# Finding the right pressure for a target change in volume per atom in InTe (I4/mcm)

For InTe (I4/mcm), I searched for the pressure that sets its change in volume per atom to -9.242 %, within 0.600 %, using SevenNet-l3i5 in SevenNet. Only the following settings could be computed: 2, 4, 6 and 8 GPa.

The first calculation, at 8 GPa, comes out at -21.814 %. Because I had started at an extreme setting and fallen short, there was only one direction left to go. I moved to 6 GPa and obtained -18.780 %. Right direction, not far enough. The next run, at 2 GPa, gives -9.385 %. This is within the tolerance, so the search is over.